Among 11 crystals that contain phosphorus, we look for one with a minimum optical phonon frequency of 52.4 cm⁻¹, within 4.0 cm⁻¹. Each candidate is calculated in turn, using PBE+D4 in CP2K 2026.2. For reference, the table below lists the bulk modulus of every candidate, taken from earlier calculations.

| candidate | structure | bulk modulus (GPa) |
|---|---|---|
| Al2PN | Pmc2_1 | 126.9 |
| In5As4P | R3m | 56.1 |
| In3SbAsP | Cm | 52.3 |
| AlIn2Sb2P | P3m1 | 51.8 |
| Al3AsP2 | I-4m2 | 83.0 |
| In3SbP2 | P3m1 | 54.1 |
| Al3SbAsP | Cm | 69.6 |
| In2SbP | P-4m2 | 51.0 |
| In3AsP2 | I-4m2 | 61.4 |
| Al3AsP2 | Imm2 | 83.0 |
| GaBP2 | R3m | 108.3 |

For crystals that contain phosphorus, previous results suggest that the minimum optical phonon frequency is mostly higher where the bulk modulus is higher. The choice is guided by this. We calculate In3SbAsP first and obtain 41.4 cm⁻¹. To bring the value up, we pick In3AsP2, whose bulk modulus of 61.4 GPa is higher. This yields 50.3 cm⁻¹. With 50.3 cm⁻¹, In3AsP2 meets the target of 52.4 cm⁻¹, after two runs.